An ionisation energy of 5.687 eV, to within 0.100 eV, is sought among 11 films with (110) faces. One candidate at a time is calculated with PBE in GPAW. The calculations were performed on structures previously relaxed at the PBEsol level. Values of the band gap are available for all candidates from earlier calculations. They are set out in the following table.

| candidate | crystal structure | film | band gap (eV) |
|---|---|---|---|
| SnO2(110) | I4_1/amd | 7.1 Å | 1.608 |
| InSb(110) | – | 12 Å, Sb at the surface | 0.617 |
| InN(110) | zinc blende | 5.3 Å | 0.641 |
| GaCuSe2(110) | I-42d | 13.8 Å | 0.888 |
| Li3Sb(110) | Fm-3m | 6.9 Å | 0.630 |
| InAs(110) | zinc blende | 12.9 Å | 0.601 |
| ZnSe(110) | zinc blende | 15.9 Å | 1.686 |
| MgF2(110) | rutile | 13.1 Å | 6.051 |
| Si2N2O(110) | – | 9 Å, N at the surface | 3.667 |
| Cs2HfCl6(110) | Fm-3m | 10.9 Å | 4.097 |
| PbSnS2(110) | P4/mmm | 5.8 Å | 1.408 |

In earlier results for films with (110) faces, the band gap and the ionisation energy mostly rise together: a larger band gap is accompanied by a higher ionisation energy. The choice of candidates follows this trend.

The first candidate is Cs2HfCl6(110), and its ionisation energy comes out as 7.139 eV.

As the value lies above the target, ZnSe(110) is selected, having a smaller band gap of 1.686 eV. It gives 5.638 eV.

This crystal is accordingly taken as the one that was looked for, and no further crystals are examined.